**Finding the biaxial strain in the (100) plane that gives BaTiO3 (P4mm) a chosen in-plane stress**

Task: find the biaxial strain in the (100) plane that brings the in-plane stress of BaTiO3 (P4mm) to −4.58 GPa. The result may deviate by 0.40 GPa. We compute with PBEsol in VASP. The search is limited to the settings -1.5, -0.75, +0.75 and +1.5 %.

The search begins at +0.75 %. This gives 1.76 GPa. The value so far is too high. We know that more stretching needs more tensile stress. The next setting is therefore −0.75 %. It gives −2.01 GPa.

From the last two runs, a straight line gives about −1.77 %. We take −1.5 %, the nearest setting. It returns −4.31 GPa. That lies within the tolerance. The search took three runs.